## Locating the thickness of a film with (110) faces that gives HgTe (zinc blende) a chosen minimum direct gap

Calculations with PBEsol, run in the unnamed plane-wave code, are used to find the thickness of a film with (110) faces at which HgTe (zinc blende) has a minimum direct gap of 0.755 eV to within 0.020 eV. Runs can be performed only at 7, 9.3, 11.6 and 14 Å.

Starting at 9.3 Å gives 0.625 eV. This is too low, and one run does not show which way to move, so a second run is made at 11.6 Å. It gives 0.380 eV. Since the step went the wrong way, 7 Å is tried next. It gives 0.748 eV. That is close enough to 0.755 eV, and the search finishes here.